This section describes a search among 14 crystals of four elements for a minimum direct gap of 1.131 eV (tolerance 0.040 eV). Candidates were calculated sequentially with LDA in FLEUR MaX-R8.1. The structures employed here were taken from earlier relaxations performed with rVV10.

For all candidates, the mean atomic mass is available beforehand, as listed below.

```
candidate,mean atomic mass (u)
BaAlSiH (P3m1),48.35
Ge4TeSeS2 (Pm),70.15
SrAlSiH (P3m1),35.92
CaCdPF (P4/nmm),50.62
SnPbTeSe (R3m),133.12
GeSnBi4S8 (C2/m),91.70
GeBi3SbTe7 (P3m1),142.88
GeBiSb3S7 (P3m1),72.61
PbAs2Te2S2 (R-3m),96.62
GeSnTeSe (R3m),99.48
ZrSnSeS3 (P3m1),64.18
CaAlSiH (P3m1),24.04
WMoTe3S (P3m1),115.77
Mo2TeSeS2 (P3m1),77.10
```

The choice of the next candidate draws on earlier results for crystals of four elements, in which a higher mean atomic mass was mostly accompanied by a smaller minimum direct gap.

The first calculation, for Ge4TeSeS2, yields a minimum direct gap of 0.730 eV. The value lies below the target. The next candidate, SrAlSiH, has a lower mean atomic mass of 35.92 u and yields 1.235 eV. The last two results, connected by a straight line, point to a mean atomic mass of around 42.97 u. Of those remaining, BaAlSiH lies nearest at 48.35 u and yields 1.124 eV. This is the crystal sought, identified after three runs.